We look among 11 crystals of space group I4mm for a density of 5.52 g/cm³ within 0.20 g/cm³, calculating one candidate after another with PET-MAD-S 1.6 in UPET 0.3.1. The table gives the known mean atomic mass for every candidate.

| candidate | mean atomic mass (u) |
|---|---|
| LaRhSi3 | 65.2 |
| HfTi2CN2 | 52.4 |
| Sn4PbTe4Se | 127.1 |
| MoSiGe | 65.6 |
| BaIn2AgIr | 133.4 |
| LaSc4Al2N7 | 33.6 |
| ScZr2HfCu4Si8 | 55.3 |
| HfWS5 | 74.7 |
| Ti3W2MoSi3 | 76.8 |
| LaIrGe3 | 109.8 |
| LaIrSi3 | 83.1 |

In earlier results for crystals of space group I4mm, mean atomic masses and densities mostly rise together, a higher mean atomic mass going with a higher density. This guides the choice. First: LaIrGe3, giving 9.17 g/cm³. Too high, hence HfTi2CN2, with mean atomic mass 52.4 u, which is lower. It gives 8.22 g/cm³. The result is too high. LaSc4Al2N7, with the lower mean atomic mass of 33.6 u, follows and gives 4.77 g/cm³. After three runs, the search ends without a match for 5.52 g/cm³. By the results and the guiding rule, the mean atomic mass should fall between 33.6 u and 52.4 u. No untried candidate has a mean atomic mass there. The nearest result was that of LaSc4Al2N7, at 4.77 g/cm³.